## Tuning the band gap of HfTiS6 (single layer) by biaxial strain in its plane

For HfTiS6 (single layer), the biaxial strain in its plane is varied until the band gap is within 0.02 eV of 1.20 eV. The runs use HSE06 in VASP. Before the present calculations, each structure was relaxed with PBEsol. Results can be obtained for -2, -1, 0, +1 and +2 %, and for no setting in between or beyond.

The first run, at +2 %, gives 1.58 eV. The first run used the setting at one end of the range. Its value was too high. Only settings on one side are left, so +1 % is next. It gives 1.54 eV. Since the last step fell short of the target, the next setting is 0 %. The result is 1.49 eV. The previous step did not go far enough, so -2 % is tried next, with the result 1.19 eV. This is within the tolerance, and the search ends here. Exactly 1.20 eV would correspond to about -1.93 %, by interpolation between runs.